### What pressure brings Ba2SrTi3O9 (Cmmm) to the wanted lattice parameter c

Problem: find the pressure for which the lattice parameter c of Ba2SrTi3O9 (Cmmm) is 3.920 Å, within 0.005 Å. Method: calculations with CHGNet 0.3.0, carried out in the chgnet package. Keep in mind that the crystal can be computed at 0, 4, 8, 12 and 16 GPa only.

Starting at 0 GPa, we obtain 4.005 Å. It is known that pressure usually shortens the lattice parameters. Since the value so far is too high, this points the search toward 8 GPa, and that setting gives 3.945 Å. From a straight line through the two latest points, the target should be near 11.3 GPa. At 12 GPa, the nearest possible setting, we get 3.922 Å. No more runs are needed, since this result is within the tolerance of the target.

To close, the runs are gathered in one table, kept in the order in which they were made.

| pressure (GPa) | c (Å) |
|---|---|
| 0 | 4.005 |
| 8 | 3.945 |
| 12 | 3.922 |